## Which of the crystals that contain titanium has the wanted volume per atom

The target was a volume per atom of 10.42 Å³, within 0.20 Å³. The candidates were 10 crystals that contain titanium. I calculated one at a time, with r2SCAN in VASP 6.6.1.

Each candidate's mean atomic mass was already available:

```
candidate    structure  mean atomic mass (u)
Ti3NbO8           P2/m                    30
TiSiO4            Cmmm                    23
Sc2TiAlO6       P4/mmm                    26
TiPdGe           P-62m                    76
TiAl2Ag         P4/mmm                    52
Ti2Al3C4      P6_3/mmc                    25
TiNbW2Si4         Pmm2                    78
TiNbCN              Cm                    42
Ti2Nb2Cu5Ag       P4mm                    71
TiAl3Co3W         R-3m                    61
```

Among crystals that contain titanium, a higher mean atomic mass mostly goes with a larger volume per atom. That guides the choice here.

The first run was for TiAl2Ag. It gave a volume per atom of 15.94 Å³. The result was above the target. So I went to a lower mean atomic mass and chose TiSiO4 (23 u). That gave 9.11 Å³. A straight line through the last two results puts the target at a mean atomic mass of about 29 u. Of those left, Ti3NbO8 comes nearest, at 30 u. It gave 10.79 Å³. From the last two results, a linear estimate suggests a mean atomic mass of about 28 u. So I ran Sc2TiAlO6, whose mean atomic mass of 26 u is closest. That gave 10.29 Å³. That matches 10.42 Å³ within the tolerance. This is the one. It took four runs.